# Tuning the density of states near the Fermi level of Zr2Au (I4/mmm) by thickness of a film with (100) faces

We look for the thickness of a film with (100) faces that brings the density of states near the Fermi level of Zr2Au (I4/mmm) to 0.877 states/eV per atom, to within 0.020 states/eV per atom, with r2SCAN calculations run in the unnamed plane-wave code. Runs can be done only at 5, 6.6, 8.3 and 9.9 Å.

At 6.6 Å, the first result is 1.067 states/eV per atom.

Since one run cannot tell which way lowers the value, the next run is at 9.9 Å, giving 0.867 states/eV per atom.

The result is close enough to 0.877 states/eV per atom, and the search ends here.